Which of 15 crystals of two elements has a volume per atom of 12.102 Å³, within 0.800 Å³? The volume per atom is calculated for one candidate at a time, with LDA in GPAW. For each candidate, the known mean atomic mass is shown in the table.

| candidate | mean atomic mass (u) |
|---|---|
| CoSe (rock salt) | 68.95 |
| In2O3 (R-3c) | 55.53 |
| CaIn3 (Cu3Au type) | 96.13 |
| Nb3Cd (Pm-3n) | 97.78 |
| BaSe3 (P-42_1m) | 93.56 |
| K2Te (antifluorite) | 68.60 |
| VSe2 (P6_3/mmc) | 69.63 |
| Ni3S2 (R32) | 48.04 |
| Cu3Sb (Fm-3m) | 78.10 |
| AgMo (WC type) | 101.91 |
| WO3 (P6/mmm) | 57.96 |
| BaPb3 (R-3m) | 189.73 |
| Ta3Ga2 (P4/mbm) | 136.46 |
| In2Sn (antifluorite) | 116.12 |
| Ge7Sn (Pmm2) | 78.39 |

We choose candidates using a trend in earlier results for crystals of two elements. In these, the volume per atom is mostly larger when the mean atomic mass is higher.

For WO3, the first candidate, the calculated volume per atom is 14.564 Å³. The result is above the target. The next choice is Ni3S2, with a lower mean atomic mass of 48.04 u. It gives 12.472 Å³. The result is close enough to the target of 12.102 Å³. This crystal is the answer, found after two runs.